CdGeP2 (I-42d): the biaxial strain in the (001) plane required for a prescribed volume per atom

To determine at which biaxial strain in the (001) plane the volume per atom of CdGeP2 (I-42d) comes to 22.09 Å³ (within 0.02 Å³), we performed a series of SCAN+rVV10 calculations with VASP. Runs can be carried out only at -1, -0.5, 0, +0.5 and +1 %, with no intermediate settings.

Starting at +0.5 %, we obtain 22.28 Å³. So far the value is too high. It is known that stretching a crystal usually gives it more volume, and the search therefore continues with 0 %, for which we obtain 22.19 Å³. A straight line through the last two runs reaches the target at about -0.56 %. The nearest available setting is -0.5 %, which gives 22.09 Å³. The value is within the tolerance, which ends the search.